Screening crystals that contain magnesium by band gap

This search goes through 10 crystals that contain magnesium looking for a band gap of 2.5 eV (tolerance 0.1 eV). Each candidate is calculated on its own, using PBE+D3 in CP2K. All geometries had been relaxed with PBEsol before this step. The candidates with their known mean atomic mass:

```
candidate      structure  mean atomic mass (u)
Mg3Zn5Cd2Te10         Pm                 95.03
Mg2ZnCdO4         P4/mmm                 36.30
MgZnCdTe3           P3m1                 97.48
Mg4Si3GeN8            P1                 22.89
Mg2ZnO3             Immm                 27.00
MgZn4Te5             R3m                 92.38
Mg2Zn2CdTe5           Pm                 92.98
Mg4SiGe3N8            P1                 28.45
Mg2AlTlCl8          Cmmm                 46.96
Mg4Zn3O7              Cm                 28.95
```

The choice is guided by earlier results for crystals that contain magnesium, where a higher mean atomic mass mostly came with a smaller band gap.

1. First candidate: Mg2ZnCdO4, with a band gap of 0.3 eV.
2. That falls short. Trying a lower mean atomic mass with Mg2ZnO3 (27.00 u) gives 2.8 eV.
3. From a straight line through the last two results, we'd want a mean atomic mass near 28.12 u. Mg4SiGe3N8 comes nearest (28.45 u) and gives 3.2 eV.
4. Not what the rule of thumb predicted: Mg4SiGe3N8 is further off. Mean atomic mass isn't everything here. On to the next. Since the value exceeds the target, the next candidate is Mg4Zn3O7, whose mean atomic mass is higher at 28.95 u. Its result is 2.5 eV.

This one fits 2.5 eV within the tolerance, so the search ends here after four runs.